Selecting one of the crystals that contain titanium by Young's modulus

I looked among 11 crystals that contain titanium for a Young's modulus of 292 GPa, within 10 GPa. The Young's modulus was calculated for one candidate after another, with PET-OMAD-S in UPET 0.3.1. Values of the formation energy from earlier calculations are available for all candidates. They are listed here.

```json
[
  {"candidate": "ScTi6Ta", "structure": "P-6m2", "formation energy (eV/atom)": 0.06},
  {"candidate": "ScHfTi2Si4", "structure": "Pm", "formation energy (eV/atom)": -0.87},
  {"candidate": "TiNbAl2Ru4", "structure": "P4/mmm", "formation energy (eV/atom)": -0.72},
  {"candidate": "ZrTiWSi6", "structure": "P2", "formation energy (eV/atom)": -0.56},
  {"candidate": "TiTa2WSi4Ge4", "structure": "C222", "formation energy (eV/atom)": -0.39},
  {"candidate": "ZrHf2TiN4", "structure": "Cm", "formation energy (eV/atom)": -1.94},
  {"candidate": "Ti3SiC2", "structure": "P6_3/mmc", "formation energy (eV/atom)": -0.93},
  {"candidate": "TiTaNb2", "structure": "Pmmm", "formation energy (eV/atom)": 0.03},
  {"candidate": "ZrTiTa12", "structure": "R-3", "formation energy (eV/atom)": 0.03},
  {"candidate": "TiMo2N", "structure": "P4/nmm", "formation energy (eV/atom)": -0.90},
  {"candidate": "Ti3PtGe4", "structure": "Pm", "formation energy (eV/atom)": -0.54}
]
```

I relied on a trend seen in earlier results for crystals that contain titanium: where the formation energy is higher, the Young's modulus mostly falls. A first run for ZrTiWSi6 gives 266 GPa. Since the result is too low, the next candidate has a lower formation energy. I chose TiNbAl2Ru4 (-0.72 eV/atom), which gives 286 GPa. I therefore take this crystal as the answer to the search, after two runs in total.